### Locating the pressure that yields a desired lattice parameter c for ZrNi (Cmcm)

For ZrNi (Cmcm), we vary the pressure until the lattice parameter c matches 3.98 Å to within 0.01 Å, calculated with PET-OMat-S in UPET 0.3.1. Calculations are available only at 0, 5, 10 and 15 GPa.

Starting from 10 GPa, the calculation gives 4.01 Å.

15 GPa is chosen next because the value is too high and pressure usually shortens the lattice parameters. This run gives 3.98 Å.

No further adjustment is required, as this result meets the tolerance.